The question was which of 10 crystals that contain tin has a minimum direct gap of 0.8 eV, within 0.1 eV. The minimum direct gap had to be calculated with r2SCAN+D3(BJ) in VASP for one candidate at a time. The structures were not relaxed in these calculations but had been relaxed with PBE before.

The known values of mean atomic mass for the candidates are these:

| candidate | mean atomic mass (u) |
|---|---|
| SiGeSn2O8 (P2/m) | 38.84 |
| SnO2 (I4_1/amd) | 50.24 |
| GaInSn2O6 (R3) | 51.80 |
| SnSe2 (P6_222) | 92.22 |
| SnO2 (P3_121) | 50.24 |
| SnO2 (I-4) | 50.24 |
| SnC (zinc blende) | 65.36 |
| SnSiO4 (I-4) | 35.13 |
| CdSnO3 (Pnma) | 55.82 |
| BaSnO3 (cubic perovskite) | 60.81 |

The search was guided by a trend seen in earlier results for crystals that contain tin, namely that a higher mean atomic mass mostly comes with a smaller minimum direct gap.

Starting with GaInSn2O6, I obtained a minimum direct gap of 1.8 eV.

The result being too high, the next candidate was SnC, which has a higher mean atomic mass (65.36 u). It gave 0.9 eV.

This crystal is therefore the one sought, found after two runs.